# Adjusting the share of Si replaced by Ru to give Si2N2O (Cmc2_1) a chosen gap between filled and empty levels

For Si2N2O (Cmc2_1), the task is to find the share of Si replaced by Ru at which the gap between filled and empty levels comes to 3.03 eV, give or take 0.10 eV. The runs were done with G0W0@r2SCAN in VASP. The crystal structures themselves had been relaxed beforehand with a different method, HSE06. One thing to be aware of is that the setting cannot be varied freely. Runs are possible at 0, 6.25, 12.5 and 25 % and at no other values.

I started at 6.25 %, which gives 3.28 eV. Too high so far. To see which way the value moves, a second run was made at 12.5 %, with the result 2.97 eV. That is close enough to 3.03 eV, so no further runs were needed. By interpolation between the runs, the setting for exactly 3.03 eV is about 11.29 %.